## A crystal with a wanted formation energy among crystals that contain bismuth

Using Quantum ESPRESSO and PBEsol, the formation energy of 15 crystals that contain bismuth is calculated candidate by candidate until one reaches -1.5835 eV/atom within 0.0900 eV/atom. Here are the candidates together with their volume per atom, taken from earlier calculations.

```
candidate	structure	volume per atom (Å³)
NaTi2BiO6	R3	11.58
AlGaBi2O6	R3	11.47
BiPO4	Cmcm	13.28
Sr2TaBiO6	R-3	14.62
MgTiBi2O6	R-3	12.20
Ca2Pb2BiSbS	I4mm	31.06
Li9BiSb2	Immm	17.50
KLiBi2O6	R3	13.73
Tl3BiCl6	Fm-3m	34.95
Cs2HgBiF6	Fm-3m	21.88
Ba2VBiN4	P4mm	17.74
NaTi2BiO6	C2/m	15.18
Tl3BiSe3	R3m	29.43
Pb11Bi	Pmm2	29.82
GaBiO3	Cm	12.90
```

For crystals that contain bismuth, a larger volume per atom mostly goes with a higher formation energy, as earlier results show. We use this to choose. A first calculation on Li9BiSb2 returns -0.6265 eV/atom. To bring the value down, AlGaBi2O6 is calculated (volume per atom 11.47 Å³, smaller): -1.8597 eV/atom. The last two results, joined by a straight line, point to a volume per atom of about 12.82 Å³. Nearest among those left is GaBiO3 (12.90 Å³), which yields -1.5786 eV/atom. That result matches the target of -1.5835 eV/atom, and the search stops after three runs.